Screening crystals of three elements by shear modulus

One candidate at a time, calculations with r2SCAN in GPAW 26.7.0 determine the shear modulus until one of 12 crystals of three elements gives 12.4 GPa within 2.0 GPa.

Each candidate already has a calculated formation energy from earlier work, listed here:

```
candidate     structure  formation energy (eV/atom)
In4SbP3           P-43m                     −0.3095
NaLi2As         Heusler                     −0.7097
TlAgS2            I-42d                     −0.2529
CaMgGe     half-Heusler                     −0.5689
NaAlSe2           I-42d                     −1.2292
K2PtCl6           Fm-3m                     −1.4563
ZnCdSe2           P-4m2                     −0.7894
HfZn3Ga3           R-3m                     −0.1958
CdSnP2            I-42d                     −0.1856
NaCuAs         P6_3/mmc                     −0.2894
NbFeSb     half-Heusler                     −0.2671
LiAl2Rh         Heusler                     −0.7373
```

Earlier results for crystals of three elements show that those with a higher formation energy mostly have a higher shear modulus. This guides the choice of candidates.

The first candidate is HfZn3Ga3. Its shear modulus is 52.0 GPa.

Too high. A candidate with a lower formation energy follows, namely ZnCdSe2 at −0.7894 eV/atom, and yields 21.2 GPa.

The result exceeds the target. The search moves to a lower formation energy and takes NaAlSe2 (−1.2292 eV/atom), which gives 10.8 GPa.

With this match, the search concludes after three runs.